### Step by step: choosing the share of Te replaced by S for a wanted Poisson's ratio in ZnHg2Te3 (Imm2)

We searched for the share of Te replaced by S at which ZnHg2Te3 (Imm2) had a Poisson's ratio of 0.3384, allowing a deviation of 0.0010. All runs used PBE in the unnamed code. We restricted ourselves to 0, 33.3, 66.7 and 100 %, because no calculations could be carried out at any other setting.

Our first run was at 66.7 %. It gave 0.3319.

The value was below the target, but a single run did not show the direction to move in. We tried 100 % next and got 0.3389.

This met the target of 0.3384 within the tolerance, so we stopped.

Interpolating between the runs, we estimated that exactly 0.3384 would be reached at about 97.6 %.